The aim is to identify, from 14 crystals that contain carbon, a crystal whose formation energy equals 0.3226 eV/atom with a tolerance of 0.0800 eV/atom. Candidates are calculated one after another with LDA in SIESTA.

The candidates are listed below together with their volume per atom, as obtained in earlier calculations.

| candidate | volume per atom (Å³) |
|---|---|
| ZrTaCN (P3m1) | 11.508 |
| Nb4SiCN2 (C2/m) | 12.988 |
| Ca3TeC (Pm-3m) | 23.351 |
| Si4GeC (Imm2) | 16.783 |
| Zr3HfCN3 (Pm-3m) | 11.761 |
| Ta2Nb2MoC5 (R-3m) | 10.668 |
| Si3Sn2C3 (R3m) | 15.080 |
| Si4Ge3Sn2C3 (P3m1) | 16.721 |
| Nb2SiC (R-3m) | 13.751 |
| Si3Ge2C3 (Fmm2) | 13.072 |
| Ti3Al2W3C4 (P-3m1) | 11.908 |
| TiMoC (R3m) | 12.236 |
| TiNb2CN2 (P3m1) | 10.210 |
| Ti4WC2N3 (R3m) | 9.491 |

Among crystals that contain carbon, previous calculations show that a larger volume per atom generally accompanies a higher formation energy. The selection is informed by this correlation. We begin with TiNb2CN2, for which the formation energy is −1.5061 eV/atom. With the value too low, a larger volume per atom is sought, and Si4GeC (16.783 Å³) is selected. It returns 0.3004 eV/atom. As this matches the target within the tolerance, the crystal sought has been found and the search terminates.